## HfTiW2O8 (P2/m): the biaxial strain in the (001) plane required for a given volume per atom

It was to be found at which biaxial strain in the (001) plane the volume per atom of HfTiW2O8 (P2/m) comes to 11.090 Å³, within 0.020 Å³. For this, calculations were run with PBEsol in VASP 6.6.1. Calculations are restricted to the settings -2.4, -1.2, 0, +1.2 and +2.4 %, and no others can be run.

At 0 %, the first run gave 11.307 Å³. It is known that stretching a crystal usually gives it more volume. With the current value too high, the search was therefore moved to -2.4 %, where 11.096 Å³ was found. This agrees with the target of 11.090 Å³ within the tolerance. In total, two runs were made.